Finding the strain along [100] under uniaxial stress at which MgPbS2 (Pmmn) reaches a given band gap

Consider MgPbS2 (Pmmn). Calculations with PBEsol in FLEUR are used to find the strain along [100] under uniaxial stress at which its band gap equals 1.13 eV, to within 0.01 eV. Runs are available only at -2, -1, 0, +1 and +2 %, and no intermediate settings may be used.

A first calculation at 0 % yields 1.04 eV. We are below the target and do not yet know the direction to move in, so we calculate at +1 % as well and get 1.09 eV. A linear estimate from the last two points puts the target at roughly +1.8 %, so the next run is at +2 %, the nearest setting we can use. It yields 1.13 eV. That is close enough to 1.13 eV to meet the tolerance, and the search is therefore finished.